I look for a maximum zone-centre phonon frequency without LO shift of 501 cm⁻¹, within 20 cm⁻¹, among 13 crystals of three elements. The calculations are done with PET-OMAD-S in UPET, one crystal at a time. The table below lists the mean nearest-neighbour distance of every candidate, taken from earlier calculations.

```json
[
  {"candidate": "Ge4PbC3 (P3m1)", "mean nearest-neighbour distance (Å)": 1.9765},
  {"candidate": "BaMoS4 (I4_1/a)", "mean nearest-neighbour distance (Å)": 2.3499},
  {"candidate": "Hg2TeS (P-4m2)", "mean nearest-neighbour distance (Å)": 2.6359},
  {"candidate": "Cd5PbSe6 (P3m1)", "mean nearest-neighbour distance (Å)": 2.6558},
  {"candidate": "Re3Sb2S3 (P-62m)", "mean nearest-neighbour distance (Å)": 2.4667},
  {"candidate": "ZrNbN2 (Pmm2)", "mean nearest-neighbour distance (Å)": 2.2328},
  {"candidate": "Zr4CuAg (C2/m)", "mean nearest-neighbour distance (Å)": 2.8736},
  {"candidate": "ZnSiN2 (P-6m2)", "mean nearest-neighbour distance (Å)": 1.9222},
  {"candidate": "LiCu2Ge (Heusler)", "mean nearest-neighbour distance (Å)": 2.5131},
  {"candidate": "Ti10SiGe5 (Amm2)", "mean nearest-neighbour distance (Å)": 2.5570},
  {"candidate": "ScWO4 (Cmmm)", "mean nearest-neighbour distance (Å)": 1.9707},
  {"candidate": "NaGaSi (P4/nmm)", "mean nearest-neighbour distance (Å)": 2.7529},
  {"candidate": "TiZnPd2 (Heusler)", "mean nearest-neighbour distance (Å)": 2.6573}
]
```

Among crystals of three elements, a larger mean nearest-neighbour distance has mostly gone with a lower maximum zone-centre phonon frequency without LO shift in earlier results, so I let that steer the search. Starting with LiCu2Ge, I get 405 cm⁻¹. The result is too low. The next candidate should have a smaller mean nearest-neighbour distance, so I take BaMoS4, with 2.3499 Å, and obtain 495 cm⁻¹. The result lies within the tolerance of the target, which makes this the crystal I wanted.